Find the biaxial strain in the (001) plane for which the density of LiScTeS (Pmm2) equals 3.98 g/cm³, within 0.01 g/cm³. The calculations use revTPSS and run in VASP. The runs can be done at -3, -2, -1 and 0 %. No other settings are possible.

At −2 %, the first calculation gives 4.02 g/cm³. We have a value that is too high. It is known that stretching a crystal usually lowers its density. This points to 0 % as the next setting. That run gives 3.93 g/cm³. The last two runs define a straight line. On it, the target lies at roughly −1.1 %. The closest setting we can use is −1 %, which gives 3.98 g/cm³. This value is close enough to the target of 3.98 g/cm³. The search stops here.